For Si2GeN4 (Pm) we seek the pressure that brings its volume per atom to 10.65 Å³, allowing a tolerance of 0.04 Å³. The calculations are run with PBEsol in GPAW. The settings at which a run can be made are 0, 5, 10 and 15 GPa, and none besides.

Starting at 0 GPa, the result is 11.21 Å³.

It is known that pressure lowers the volume per atom. With the present result too high, that points us towards 10 GPa, and the calculation there gives 10.75 Å³.

We moved in the right direction but fell short, and the next run is therefore at 15 GPa. It yields 10.53 Å³.

The neighbouring settings 10 GPa and 15 GPa give results on either side of the target of 10.65 Å³, and neither is within the tolerance. Of the two, 10 GPa comes closer, with 10.75 Å³. If the result varied linearly between them, the target would be reached at about 12.3 GPa.

Below, the runs just described are set out in the order in which they were carried out.

| pressure (GPa) | volume per atom (Å³) |
|---|---|
| 0 | 11.21 |
| 10 | 10.75 |
| 15 | 10.53 |